The aim is to find which of 12 crystals of space group I4/mmm has a maximum zone-centre phonon frequency without LO shift of 574.73 cm⁻¹, within 10.00 cm⁻¹. The maximum zone-centre phonon frequency without LO shift is calculated for one candidate at a time with rev-vdW-DF2 in CP2K 2026.2.

Earlier calculations provide the mean nearest-neighbour distance for all candidates, as listed below.

| candidate | mean nearest-neighbour distance (Å) |
|---|---|
| Hg5Te4Se | 2.97 |
| Cd5Te4Se | 2.95 |
| BaPd2P2 | 2.65 |
| TaPt2 | 2.75 |
| NiCu2 | 2.51 |
| V2W | 2.63 |
| MoSi2 | 2.61 |
| YSc2N3 | 2.22 |
| Cs2CdSnBr2Cl4 | 2.93 |
| Cs2BaSnBr2Cl4 | 3.13 |
| Sn5Te4Se | 3.15 |
| GaAu2 | 2.81 |

Among crystals of space group I4/mmm, a larger mean nearest-neighbour distance has mostly gone together with a lower maximum zone-centre phonon frequency without LO shift in earlier results, and the choice was made accordingly.

The first candidate is Cs2BaSnBr2Cl4, with a maximum zone-centre phonon frequency without LO shift of 245.66 cm⁻¹.

The value is under the target. Next is NiCu2, whose mean nearest-neighbour distance is smaller, at 2.51 Å. The result is 253.41 cm⁻¹.

Too low a value calls for a smaller mean nearest-neighbour distance. The next candidate, YSc2N3 with 2.22 Å, gives 578.00 cm⁻¹.

Since the result agrees with 574.73 cm⁻¹, this crystal is the one that was looked for.